Biaxial strain in the (001) plane and the density of TeO2 (P2_12_12_1): locating a target value

Find the biaxial strain in the (001) plane for which the density of TeO2 (P2_12_12_1) equals 5.189 g/cm³, within 0.010 g/cm³. The calculations use PBE and run in VASP. Calculations are available only at -1.5, -0.75, 0, +0.75 and +1.5 %.

The first setting is 0 %. The value there is 5.254 g/cm³. We have a value that is too high. It is known that stretching a crystal usually lowers its density. This points to +1.5 % as the next setting. That run gives 5.135 g/cm³. Fit a straight line to the last two points. The target falls at about +0.82 %. So the next run is at +0.75 %. It gives 5.193 g/cm³. The target of 5.189 g/cm³ is reached within the tolerance. The search ends after three runs.